Task: find the biaxial strain in the (0001) plane at which the density of Al5Sb4As (R3m) reaches 4.251 g/cm³, within 0.010 g/cm³. Calculations with PBEsol in VASP. Runs are available only at -2, -1, 0, +1 and +2 %.

Initial setting 0 %, result 4.130 g/cm³. Value so far is too low. Since stretching a crystal usually lowers its density, the next setting is -1 %, which gives 4.190 g/cm³. From a linear fit to the last two runs, target near -2.0 %. Closest setting -2 % gives 4.251 g/cm³. That meets the tolerance. No further runs needed.